### Finding the biaxial strain in the (001) plane that gives TaFeSb (half-Heusler) its target density

At which biaxial strain in the (001) plane does the density of TaFeSb (half-Heusler) come to 11.582 g/cm³, within 0.020 g/cm³? We answer this with PBEsol runs in VASP. We can run the calculations only at -1, -0.5, 0, +0.5 and +1 %.

The run at 0 % gives 11.668 g/cm³. The value so far is too high. Since stretching a crystal usually lowers its density, the next run moves to +1 %, which gives 11.508 g/cm³. We fit a straight line to the last two runs, which hits the target near +0.54 %. The run at +0.5 %, closest to that, gives 11.588 g/cm³. The value is close enough to 11.582 g/cm³, so the search closes after three runs.